This search goes through 16 crystals that contain oxygen for an electronic permittivity of 3.02, within 0.10. PBE calculations in VASP treat one candidate at a time. Each candidate's minimum direct gap is already known from earlier calculations, as listed below.

| candidate | structure | minimum direct gap (eV) |
|---|---|---|
| Sr2TiPbO6 | Amm2 | 1.7 |
| SiO2 | I4_1/amd | 6.4 |
| TaInO4 | Cmmm | 2.4 |
| LiIO3 | P6_3 | 3.7 |
| Li8HfO6 | R-3 | 5.6 |
| BaNa2MgP2O8 | P-3 | 5.3 |
| Li8SiGeO8 | Amm2 | 4.5 |
| BeO | zinc blende | 7.4 |
| PbTiO3 | P4mm | 2.9 |
| Ag2CO3 | C2/c | 1.6 |
| TiGe2O6 | C222 | 4.0 |
| K2CaC2O6 | R-3m | 4.4 |
| LuTaO4 | I-4m2 | 3.0 |
| Mg2ZnCdO4 | P4mm | 1.7 |
| SnTeO4 | Cmmm | 1.7 |
| Hf3SnO8 | P-43m | 3.8 |

Earlier results for crystals that contain oxygen show that those with a larger minimum direct gap mostly have a lower electronic permittivity. This guides the choice of candidate. First: LuTaO4. Result: 4.41. Above the target. Li8SiGeO8 has a larger minimum direct gap, 4.5 eV, and gives 2.85. A linear estimate from the last two results gives a minimum direct gap of about 4.3 eV. The closest remaining candidate is K2CaC2O6, with 4.4 eV. It gives 2.52. The result for K2CaC2O6 moved away from the target, against the rule of thumb. So the minimum direct gap is not all that counts. The search continues. Since the value is too low, LiIO3 is tried next for its smaller minimum direct gap of 3.7 eV. It gives 3.64. Linear estimate: a minimum direct gap of about 4.1 eV. Nearest remaining candidate: TiGe2O6, at 4.0 eV. Result: 2.97. The result lies within the tolerance, so this is the crystal being sought.